A crystal with a target band gap among crystals that contain zinc

I searched 10 crystals that contain zinc for a band gap of 1.8 eV, with a tolerance of 0.1 eV, calculating one candidate at a time with PW91 in GPAW. For the structures I used PBE relaxations done in advance, with a different method from the one used here.

These are the candidates and their mean atomic mass, which I already had.

\begin{tabular}{lrr}
\hline
candidate & structure & mean atomic mass (u) \\
\hline
ZnHg5Se5S & Pm & 125 \\
ZnSnO3 & R3c & 46 \\
MgZnTe2 & P3m1 & 86 \\
Mg2ZnCdAgAu & P3m1 & 89 \\
Zn6Te4SeS & C222 & 84 \\
ZnSiCl6 & R-3 & 38 \\
MgZn3O4 & Cc & 36 \\
Zn4TeSeS2 & Pm & 67 \\
ZnCO3 & R-3c & 25 \\
ZnPbTeSe & R3m & 120 \\
\hline
\end{tabular}

I chose the next candidate using a trend from earlier results: for crystals that contain zinc, a higher mean atomic mass mostly means a smaller band gap.

The first run, on Mg2ZnCdAgAu, gives 0.0 eV.

That is too low. The next candidate has a lower mean atomic mass. It is ZnCO3, at 25 u, and it gives 3.6 eV.

A straight line through the last two results puts the target at a mean atomic mass of about 57 u. Of the candidates left, Zn4TeSeS2 comes nearest with 67 u, and it gives 0.8 eV.

A linear estimate from the last two results gives a mean atomic mass of roughly 52 u, so I went with ZnSnO3 (46 u), the closest left, and got 1.1 eV.

The value is too low, so MgZn3O4 is tried next for its lower mean atomic mass of 36 u. It gives 1.3 eV.

Short answer: I didn't find one. Based on the results so far and the rule behind the search, the crystal should have a mean atomic mass between 25 u and 36 u, and I have no untried candidate in that range. For reference, the closest was MgZn3O4 with 1.3 eV.